Which of 9 crystals of space group Pnnm has a band gap of 7.326 eV, to within 0.300 eV? The band gap is calculated with HSE06@PBE in GPAW 26.7.0, one candidate at a time. Relaxation of the structures was done first, with PBEsol.

The candidates, with their known mean atomic mass:

```
candidate  mean atomic mass (u)
OsSe2                    116.06
CdCl2                     61.10
CaCl2                     36.99
GeC                       42.32
RuP2                      54.34
SrCl2                     52.84
OsAs2                    113.36
CaBr2                     66.63
AlHO2                     15.00
```

Among crystals of space group Pnnm, a higher mean atomic mass has mostly gone with a smaller band gap in earlier results. The search uses this as a guide, within crystals of space group Pnnm.

The first candidate is CdCl2, with a band gap of 4.024 eV. The result falls short. Choosing a lower mean atomic mass leads to AlHO2 (15.00 u), which gives 7.981 eV. Above the target, so the search moves to a higher mean atomic mass. CaCl2, with 36.99 u, gives 7.200 eV. This crystal is the one sought. The search is complete after three runs.